Strain along [001] under uniaxial stress required for a target density in Ti3VO8 (P-4m2)

The target is a density of 3.76 g/cm³ for Ti3VO8 (P-4m2), within 0.01 g/cm³, and the setting to be found is the strain along [001] under uniaxial stress. All runs use MACE-MPA-0 in MACE. Calculations can be run only at the following settings: -3, -1.5, 0, +1.5 and +3 %.

A first run at 0 % gives 3.80 g/cm³. The value so far is too high. Since stretching a crystal usually lowers its density, the next run moves to +3 %, which gives 3.76 g/cm³. This is within the tolerance, so the search ends here after two runs.